What biaxial strain in the (010) plane brings the volume per atom of Ga3In2As3P2 (Cm) to 24.81 Å³, within 0.03 Å³? This was settled by calculations with MACE-MPA-0, using MACE 0.3.16. The settings at which runs are possible are limited to 0, +0.5, +1 and +1.5 %.

The first run, at +1.5 %, gave 25.30 Å³.

It is known that stretching a crystal usually gives it more volume. With the current value too high, the search was therefore moved to +0.5 %, where 24.97 Å³ was found.

By a linear estimate through the last two runs, about +0.02 % would be needed. At 0 %, the nearest setting available, 24.80 Å³ was obtained.

With this result the target of 24.81 Å³ is reached within the tolerance, and the search was ended after three runs.

For reference, the runs are collected in the table below, in order of execution.

<table>
<tr><th>strain (%)</th><th>volume per atom (Å³)</th></tr>
<tr><td>1.5</td><td>25.30</td></tr>
<tr><td>0.5</td><td>24.97</td></tr>
<tr><td>0</td><td>24.80</td></tr>
</table>